Using RPBE in SIESTA, we calculate the ionisation energy of 8 films that contain zinc one by one until one reaches 6.1 eV within 0.1 eV. The structures come from a prior relaxation with PBE. Earlier calculations give the band gap of each candidate, as the table lists.

| candidate | crystal structure | film | band gap (eV) |
|---|---|---|---|
| Mg2Zn2HgTe5(11-20) | R3m | 6.8 Å | 1.9 |
| Mg2ZnHgTe4(11-20) | R3m | 6.9 Å | 1.9 |
| ZnSiN2(11-20) | P3m1 | 6.2 Å | 1.4 |
| ZnS(11-20) | P6_3mc | 9.6 Å | 2.9 |
| La2ZnP2Te(11-20) | P-6m2 | 9.2 Å | 1.2 |
| Zn5Se2S3(11-20) | R3m | 7.9 Å | 2.7 |
| Mg2ZnCdS4(11-20) | P3m1 | 6.0 Å | 2.9 |
| MgZn4Te5(11-20) | R3m | 6.6 Å | 2.0 |

Earlier results for films that contain zinc show that those with a larger band gap mostly have a higher ionisation energy. This guides the choice of candidates.

1. For Mg2ZnHgTe4(11-20), the first candidate, we obtain an ionisation energy of 5.3 eV.
2. The result falls short of the target. We therefore pick Zn5Se2S3(11-20), whose band gap is larger at 2.7 eV, and obtain 6.0 eV.

With this result the search finds its crystal and stops after two runs.